Here the task is to find which strain along [001] under uniaxial stress gives AlCo (CsCl type) a c-axis Drude plasma energy of 4.044 eV, within 0.010 eV, and PBEsol calculations in Quantum ESPRESSO 7.5 do the work. Now, runs can be done at -2, -1, +1 and +2 %, but not at any other setting.

First we try +1 %. That gives 4.199 eV.

That is too high, and from a single run we can't tell which way to move, so the second run goes at +2 %. It gives 4.347 eV.

Following a straight line through the last two results lands us near 0.0 %. Running at the closest setting, -1 %, we get 4.050 eV.

That is within the tolerance of the target, so the search stops here.